Finding the pressure that gives TiSi5N8 (I-4) its desired volume per atom

Calculations with PET-MAD-S 1.6+D3(BJ), performed in UPET, are used to locate the pressure at which TiSi5N8 (I-4) has a volume per atom of 9.72 Å³, within 0.02 Å³. Calculations are available only at the following settings: 0, 3, 6 and 9 GPa.

A first calculation at 0 GPa yields 9.97 Å³.

It is well established that pressure lowers the volume per atom. As the current result was too high, the setting 6 GPa was the sensible next choice, and it returned 9.73 Å³.

With this result inside the tolerance, the search is complete after two runs.